The pressure giving a density of 8.97 g/cm³ ± 0.03 g/cm³ for HfTiPb2O6 (Amm2) is sought. Runs are made with PBE in CP2K. The available settings are limited to 0, 1.5, 3 and 6 GPa.

A first run at 0 GPa gives 8.81 g/cm³. Because pressure raises the density, and the value obtained so far is too low, the search was moved to 3 GPa. This run gave 9.11 g/cm³.

The linear estimate is about 1.6 GPa. Nearest setting: 1.5 GPa. Result: 8.98 g/cm³. This meets the target of 8.97 g/cm³ within the tolerance. No further runs were made.